We searched 11 crystals of space group P3m1 for a crystal whose Young's modulus equals 260 GPa to within 9 GPa, calculating one candidate at a time with PET-MAD-S 1.6 in UPET.

For each candidate, the mean nearest-neighbour distance was already available from earlier calculations and is listed here.

| candidate | mean nearest-neighbour distance (Å) |
|---|---|
| AlGa2In3P6 | 2.4339 |
| Ga2InN3 | 1.9702 |
| MoSi3C4 | 1.8993 |
| AlGa2AsP2 | 2.3815 |
| CsRbZrF6 | 2.2336 |
| GeSn2Pb | 2.7389 |
| AlGa2AsN2 | 2.0035 |
| AlGaBN3 | 1.7320 |
| NaAgF2 | 2.3411 |
| GaAuTeSe | 2.5036 |
| Al3AsN2 | 1.9828 |

Candidates were selected using the trend found earlier for crystals of space group P3m1: a larger mean nearest-neighbour distance mostly came with a lower Young's modulus.

A first calculation for CsRbZrF6 yielded a Young's modulus of 35 GPa. As the last result was too low, the search moved to a smaller mean nearest-neighbour distance and took AlGaBN3 (1.7320 Å), giving 265 GPa. The crystal AlGaBN3 met the target with 265 GPa, after two runs.